We search 14 crystals that contain zinc for one with a bulk modulus of 119 GPa, within 4 GPa, and calculate each candidate in turn with PET-OMAD-S in UPET.

We start from the volume per atom of each candidate, which earlier calculations provide. These values appear in the table below.

| candidate | volume per atom (Å³) |
|---|---|
| Zn2Sn2SbP3 (C2) | 24.1 |
| ZnSnN2 (F-43m) | 13.5 |
| ZnPbAsP (I2_12_12_1) | 24.8 |
| ZnAl4CdSe8 (C2) | 24.4 |
| ZnCuAgSnTe4 (Ama2) | 29.7 |
| CaZnAsF (P4/nmm) | 16.9 |
| Zn4SO3 (P-43m) | 13.4 |
| Zn3HgSe2S2 (P3m1) | 22.2 |
| MgZnCd2Te4 (Pm) | 32.4 |
| Zn2Pd3 (I4/mmm) | 13.9 |
| ZnBeCdTe3 (Cc) | 27.7 |
| ZnCdSe2 (Cm) | 25.1 |
| Sr3Zn6Sb5As (P31m) | 25.6 |
| ZnGaCu (Pmmm) | 15.5 |

Among crystals that contain zinc, a larger volume per atom mostly goes with a lower bulk modulus, according to earlier results. This guides which candidate we try. The first candidate is Zn2Sn2SbP3, and its bulk modulus comes out as 62 GPa. The value falls short, and ZnGaCu (volume per atom 15.5 Å³, which is smaller) comes next, giving 89 GPa. We need a higher result, so we take Zn4SO3, with a smaller volume per atom of 13.4 Å³. The calculation gives 120 GPa. This crystal meets the target of 119 GPa, so the search ends after three runs.